We calculate the band gap of 12 crystals of three elements one by one with PBE in GPAW until one lands within 0.10 eV of 3.45 eV. The crystal structures come from an earlier relaxation with PBEsol.

Below, the table shows the mean atomic mass already available for all candidates.

```
candidate          mean atomic mass (u)
SiSn3O8 (C2/m)                     42.7
CsPt2Se3 (R-3m)                   126.7
Cs2SeBr6 (Fm-3m)                   91.6
FePt3Si4 (R3)                      94.2
PdSeO4 (C2/c)                      41.6
HfVO4 (P2_1/c)                     48.9
ScGaN2 (Pmmn)                      35.7
Al2GaN3 (Cmc2_1)                   27.6
WTeO6 (R-3)                        50.9
Li8HfO6 (R-3)                      22.0
AlInS3 (P6_3/mmc)                  47.6
InTl3C3 (P-6m2)                   109.1
```

Earlier results show a trend within crystals of three elements. A higher mean atomic mass mostly comes with a smaller band gap, which points to the next candidate. The search begins with HfVO4. Its band gap comes out at 0.00 eV. Too low. The next choice is Li8HfO6, with a lower mean atomic mass of 22.0 u, and it returns 5.46 eV. From the last two results, a linear estimate gives a mean atomic mass of about 31.9 u. The closest candidate left is ScGaN2 (35.7 u), which gives 1.45 eV. The linear estimate from the last two results points to a mean atomic mass near 28.9 u. We take Al2GaN3 (27.6 u), the nearest of those left, and get 3.47 eV. That value meets the target, which identifies this crystal and ends the search.